Target: a band gap of 5.0 eV, within 0.2 eV, among 10 crystals of three elements. Candidates are calculated one at a time with HSE06 in the unnamed code. The crystal structures were relaxed beforehand with r2SCAN.

Candidates and their known mean atomic mass:

| candidate | structure | mean atomic mass (u) |
|---|---|---|
| AlCuRh2 | P4/mmm | 74.1 |
| YZrN2 | R-3m | 52.0 |
| Ti3GaC2 | P6_3/mmc | 39.6 |
| CdZnS2 | P-4m2 | 60.5 |
| NbGaO4 | C2/m | 37.8 |
| LiYO2 | P6_3/mmc | 32.0 |
| AuRhSn2 | P-3m1 | 134.3 |
| Ga7As5P2 | R3m | 66.0 |
| YSc4N5 | C2/m | 33.9 |
| In2PN | R3m | 68.7 |

Guide for the choice: in earlier results on crystals of three elements, those with a higher mean atomic mass mostly had a smaller band gap.

1. Ti3GaC2 is calculated first: 0.0 eV.
2. Below target. LiYO2, whose mean atomic mass is lower at 32.0 u, gives 4.9 eV.

This crystal satisfies the search for 5.0 eV. Total: two runs.